Strain normal to the plane of C (diamond) as a function of biaxial strain in the (001) plane

For C (diamond), I searched for the biaxial strain in the (001) plane that gives a strain normal to the plane of −0.36 %, within 0.05 %. The runs used PBEsol in ABINIT. The runs are limited to -2, -1, +1 and +2 %.

I started at +1 %. That gives −0.26 %. The current value is too high. The relevant fact here is that a crystal that is stretched in a plane usually gets thinner across it. Following it, the next setting is +2 %. That run gives −0.52 %. No setting meets the tolerance. +1 % and +2 % are neighbours, and the target of −0.36 % falls between their results. Both miss it by too much. The nearest is +1 % at −0.26 %. Interpolating linearly, the target would be reached near +1.4 %.